Using rev-vdW-DF2 in Quantum ESPRESSO, candidates from 15 crystals that contain silicon are calculated in turn to find a mean nearest-neighbour distance of 2.7534 Å, within 0.0300 Å.

Each candidate is listed with its mean atomic mass, which is already known.

```
candidate           mean atomic mass (u)
SiH (P-3m1)                        14.55
Si4Ge4PbC (R3m)                    62.21
TiSiC2 (P-6m2)                     24.99
SiGe2C (P-6m2)                     46.34
SiP (R-3m)                         29.53
ZnSiN2 (P-6m2)                     30.37
SiC (R-3m)                         20.05
CdSiF6 (P4/mmm)                    31.81
SiGe6C3 (R3m)                      49.99
CdSiSbCl (P3m1)                    74.43
SiSe2 (Ibam)                       62.01
SiS2 (CdI2 type)                   30.74
Si3Sn2Pb2C3 (P3m1)                 77.21
SiPb2C (P-6m2)                    113.62
Si4Ge2PbC3 (R3m)                   50.08
```

Among crystals that contain silicon, a higher mean atomic mass has mostly gone with a larger mean nearest-neighbour distance in earlier results, so that guides which candidate to try.

SiS2 is calculated first and gives 2.3207 Å. That is below the target, so the next candidate should have a higher mean atomic mass: Si4Ge4PbC, whose mean atomic mass is 62.21 u. It gives 2.3088 Å. For Si4Ge4PbC the value moved away from the target, against the rule of thumb. The mean atomic mass alone does not decide, and the search continues. Since the value is too low, Si3Sn2Pb2C3 is tried next for its higher mean atomic mass of 77.21 u. It gives 2.1719 Å. Against the rule of thumb, Si3Sn2Pb2C3 moved the result away from the target. So the mean atomic mass is not the only factor. Searching on. To raise the result, the next crystal has a higher mean atomic mass: SiPb2C, at 113.62 u. Its calculation gives 2.7612 Å. Close enough to 2.7534 Å, so this crystal is the one looked for.